We want to know at which strain along [1-100] under uniaxial stress the volume per atom of ZrHfN2 (P-6m2) comes to 11.732 Å³, give or take 0.005 Å³. The calculations were done with optB86b-vdW in VASP. I should say that runs are possible at -0.5, 0, +0.5 and +1 % and at nothing in between.

The first run, at +0.5 %, gave 11.799 Å³. The value so far is too high. Since stretching a crystal usually gives it more volume, the next setting belongs on the side that corrects this, so I tried 0 %, which gives 11.765 Å³.

Going by a straight line through the last two points, the target should be reached near -0.49 %. The nearest available setting, -0.5 %, gave 11.732 Å³. That meets the target within the tolerance, so there was no need to go further. In all, the search used three runs.